**Screening of crystals of two elements for a target minimum direct gap**

The task was to find which of 13 crystals of two elements has a minimum direct gap of 2.55 eV, within 0.20 eV. The minimum direct gap was calculated for one candidate at a time with B3LYP in PySCF. Before these calculations, all structures were relaxed with PBE. The table below gives the known mean atomic mass for every candidate.

```
candidate    structure  mean atomic mass (u)
SiO2             Fd-3m                  20.0
SiSn              Imm2                  73.4
BP         zinc blende                  20.9
ZnTe       zinc blende                  96.5
ZnO        zinc blende                  40.7
ScN        zinc blende                  29.5
CdSe          wurtzite                  95.7
LiI          rock salt                  66.9
Li3Sb            Fm-3m                  35.6
CuI           wurtzite                  95.2
BAs           wurtzite                  42.9
PbTe         rock salt                 167.4
Si3Ge5              Cm                  55.9
```

Earlier results for crystals of two elements showed that those with a higher mean atomic mass mostly had a smaller minimum direct gap. This trend was used to choose the next candidate.

PbTe was calculated first. Its minimum direct gap came out at 1.75 eV.

The value was below the target. ZnTe followed, with a lower mean atomic mass of 96.5 u, and yielded 2.19 eV.

A straight-line estimate through the two latest results pointed to a mean atomic mass near 38.5 u. Among the candidates left, ZnO (40.7 u) was closest. Its result was 2.36 eV.

The result met the target of 2.55 eV within the tolerance, so this was the crystal being sought.